To see at which share of Sn replaced by Si MgSnN2 (P3m1) attains a lattice parameter a of 3.2135 Å, within 0.0200 Å, we run a sequence of calculations with PBE in VASP. The calculations are limited to a fixed set of settings, namely 0, 33.3, 66.7 and 100 %, and no values in between are available.

A first run at 100 % yields 3.1084 Å.

The first run used a setting at one end of the available range, and its value came out too low. Only settings on one side remain, so the next run uses 66.7 %. It gives 3.2111 Å.

The result is close enough to the target of 3.2135 Å, and no further runs are needed.